Finding the biaxial strain in the (001) plane at which TaNbN2 (C2/m) reaches a target density

The task is to find the biaxial strain in the (001) plane at which TaNbN2 (C2/m) has a density of 11.79 g/cm³, to within 0.05 g/cm³. Each run uses PBEsol in Quantum ESPRESSO 7.5. Runs can only be done at -3, -1.5, 0, +1.5 and +3 %. Nothing in between is available.

The first run, at 0 %, gives 12.02 g/cm³. The value so far is too high. Since stretching a crystal usually lowers its density, the next run moves to +1.5 %, which gives 11.78 g/cm³. This lies within the tolerance, and the search ends.